## Searching among crystals that contain tellurium for a target density of states near the Fermi level

The task is to find, among 12 crystals that contain tellurium, a crystal with a density of states near the Fermi level of 0.48 states/eV per atom, within 0.01 states/eV per atom. Candidates are calculated one after another with LDA in VASP 6.6.1. The crystal structures had been relaxed with r2SCAN+D3(BJ) before these calculations.

The mean atomic mass is already known for each candidate and is listed below.

```
candidate,structure,mean atomic mass (u)
Pt3Te4Se2,C2/m,139.3
ZrTeS2,Pm,70.7
Hf3Te2,I4/mmm,158.1
Ga2TeSe2,R-3m,85.0
HfTiTe2Se2,Pm,106.6
Zr2TiTe6,C2/m,110.7
Al2TeSe2,R-3m,67.9
TaWTe2S2,Cm,114.0
ZrHfTe2Se2,P2/m,113.8
Pt3Te4Se2,Cm,139.3
HfTiTe6,Pm,124.0
HfSnTe2Se2,Pm,118.4
```

Since earlier results for crystals that contain tellurium show that a higher mean atomic mass mostly comes with a higher density of states near the Fermi level, the candidates are chosen with this in mind.

The calculation for Ga2TeSe2, the first candidate, yields 0.29 states/eV per atom. The value is below the target, which points to a higher mean atomic mass. Accordingly, HfSnTe2Se2 (mean atomic mass 118.4 u) is calculated and gives 0.24 states/eV per atom. For HfSnTe2Se2, the value moved away from the target, contrary to the rule of thumb. Evidently the mean atomic mass does not decide the outcome alone, and the search goes on. Since the value lies below the target, Hf3Te2 follows, with its higher mean atomic mass of 158.1 u. It yields 0.48 states/eV per atom. This agrees with the target of 0.48 states/eV per atom within the tolerance, which identifies the crystal sought after three runs.